Finding the biaxial strain in the (001) plane at which TiNbSi2 (Cmmm) reaches a target Fermi velocity

The target for TiNbSi2 (Cmmm) is a Fermi velocity of 4.584 ×10⁵ m/s, within 0.020 ×10⁵ m/s. The setting to find is the biaxial strain in the (001) plane, and LAK calculations in VASP are used for it. Keep in mind that runs are restricted to -2.4, -1.2, 0, +1.2 and +2.4 %.

At 0 %, the result is 4.667 ×10⁵ m/s. The value is above the target. To see which way the setting acts, we try −2.4 % and get 4.891 ×10⁵ m/s. Drawing a straight line through the last two results gives roughly +0.9 %. The nearest setting we can use is +1.2 %, and it gives 4.595 ×10⁵ m/s. That is within the tolerance, so the search stops here.